Using PBEsol in VASP 6.6.1, we vary the biaxial strain in the (100) plane for Ca2SiO4 (Pnma) until its volume per atom comes to 13.69 Å³, within 0.03 Å³. The set of possible settings is limited to -2, -1, 0, +1 and +2 %.

The first run, at 0 %, gives 13.64 Å³. The value so far is too low. Since stretching a crystal usually gives it more volume, the next run uses +1 %, which gives 13.77 Å³. Between 0 % and +1 % the result crosses the target of 13.69 Å³, yet neither setting is close enough. The best we can offer is 0 %, which gives 13.64 Å³. Interpolating linearly between the two gives an estimate of about +0.4 %.